Searching crystals of two elements for a wanted volume per atom

Among 14 crystals of two elements, we look for one whose volume per atom comes to 28.62 Å³, with a tolerance of 1.00 Å³. We compute the volume per atom candidate by candidate, using PBE in VASP 6.6.1. The table below lists the known mean atomic mass of each candidate.

| candidate | structure | mean atomic mass (u) |
|---|---|---|
| SbS | CsCl type | 76.91 |
| Na2B5 | P-1 | 14.29 |
| Ba3O2 | P-3m1 | 88.80 |
| GaS3 | Im-3m | 41.48 |
| Bi2Te | P6/mmm | 181.85 |
| Sc3Ta | P6_3/mmc | 78.95 |
| Mg2B3 | P-6m2 | 16.21 |
| B7C | Fm-3m | 10.96 |
| ZnSe3 | Im-3m | 75.57 |
| KMn | CsCl type | 47.02 |
| PbP3 | Cu3Au type | 75.03 |
| ScSi2 | I4/mmm | 33.71 |
| SiC2 | Fmmm | 17.37 |
| IrB3 | I4/mmm | 56.16 |

Earlier results show a trend for crystals of two elements. When their mean atomic mass is higher, their volume per atom is mostly larger as well, so I let this guide the choice.

The first candidate is PbP3, and its volume per atom is 19.75 Å³.

To raise the result, we look for a crystal with a higher mean atomic mass. Ba3O2, at 88.80 u, gives 29.10 Å³.

This matches 28.62 Å³ within the tolerance, so the search ends here after two runs.